Matching the defect formation energy to a target across gallium vacancies

One of 9 gallium vacancies is wanted whose defect formation energy is 1.879 eV within 0.080 eV. The defect formation energy comes from PET-MAD-S 1.6+D3(BJ) runs in UPET, one crystal per run. For every candidate, the outward shift of the neighbours is already available from previous calculations and is listed below.

| candidate | crystal structure | defect | mean outward shift of neighbours (Å) |
|---|---|---|---|
| Sc3AlGa2N6 | C2/m | Ga vacancy, cell of 35 atoms | 0.12 |
| Ga7Sb4As3 | Cm | Ga vacancy (site 4 of 7), cell of 27 atoms | −0.29 |
| Ga2In2Se3S | P3m1 | Ga vacancy (site 2 of 2), cell of 31 atoms | −0.59 |
| Ga2TeSe | P3m1 | Ga vacancy (site 4 of 8), cell of 47 atoms | −0.33 |
| GaIn3Se4 | P3m1 | Ga vacancy, cell of 31 atoms | −0.56 |
| Al2Ga2As3P | P-4m2 | Ga vacancy, +0.5% biaxial strain in the (001) plane, cell of 31 atoms | −0.16 |
| ScGa3C3 | P6_3/mmc | Ga vacancy (4-fold site), cell of 55 atoms | 0.07 |
| GaS | R-3m | Ga vacancy, +2.4% biaxial strain in the (0001) plane, cell of 63 atoms | −0.60 |
| GaAlSb2 | R3m | Ga vacancy, cell of 27 atoms | −0.30 |

Guide for the choice: in earlier results for gallium vacancies, the defect formation energy was mostly higher where the outward shift of the neighbours was larger. We start with the Ga vacancy in ScGa3C3 and obtain 3.672 eV. The value exceeds the target, so the next candidate has a smaller outward shift of the neighbours. The Ga vacancy in Ga7Sb4As3, at −0.29 Å, gives 2.426 eV. Above the target. Next is the Ga vacancy in Ga2TeSe, whose outward shift of the neighbours is smaller at −0.33 Å, with a result of 1.892 eV. This is the crystal that was looked for. Total: three runs.